The biaxial strain in the (0001) plane at which La2O3 (P-3m1) has a strain normal to the plane of -1.1 % (tolerance 0.2 %) is determined from a series of r2SCAN calculations with VASP. Calculations are available only at -1.6, -0.8, +0.8 and +1.6 %.

Starting at -1.6 %, the value obtained is 2.0 %. It is known that a crystal that is stretched in a plane usually gets thinner across it. As the value so far is too high, the search continued with -0.8 %. The result was 1.0 %. The straight line through the previous two results meets the target at roughly +0.88 %, so the next run is at +0.8 %, the closest setting available. It gives -1.0 %. The deviation from the target -1.1 % is within the tolerance, so the search stops here.

Runs are tabulated below in the sequence in which they were performed.

<table>
<tr><th>strain (%)</th><th>normal strain (%)</th></tr>
<tr><td>-1.6</td><td>2.0</td></tr>
<tr><td>-0.8</td><td>1.0</td></tr>
<tr><td>0.8</td><td>-1.0</td></tr>
</table>